We are looking for a crystal among 10 crystals of space group F-43m with a net spin moment per atom of 0.191 μB, give or take 0.030 μB. Each candidate is calculated in turn with LDA in FLEUR. The crystal structures had been relaxed with PBE before these calculations. From previous calculations, we already know the density of states near the Fermi level of every candidate. They are listed below.

```
candidate  DOS within 0.2 eV of the Fermi level (states/eV per atom)
Co2AgSn                                                          1.5
TiCo4Mo                                                          1.8
AlFeNiPt                                                         1.1
Mn2CoSi                                                          0.8
CoAuPtSn                                                         1.5
VFeCoGe                                                          0.6
TiNbCo4                                                          1.6
AlFeNiRu                                                         1.0
TiCo4W                                                           1.8
TiAlCo4                                                          1.2
```

To choose among the candidates, we lean on earlier results for crystals of space group F-43m. In those, a higher density of states near the Fermi level mostly came with a smaller net spin moment per atom. The first candidate, TiAlCo4, gives 0.000 μB. That is too low. The next candidate, AlFeNiRu, has a lower density of states near the Fermi level (1.0 states/eV per atom) and gives 0.985 μB. A straight line through the last two results puts the target at a density of states near the Fermi level of about 1.2 states/eV per atom. Of the candidates left, AlFeNiPt comes nearest (1.1 states/eV per atom), and it gives 0.797 μB. After three runs, the search ends without a hit. The results and the search rule point to a density of states near the Fermi level between 1.1 states/eV per atom and 1.2 states/eV per atom for the crystal we are after, and no candidate left on the list sits there. Closest result: TiAlCo4, with 0.000 μB.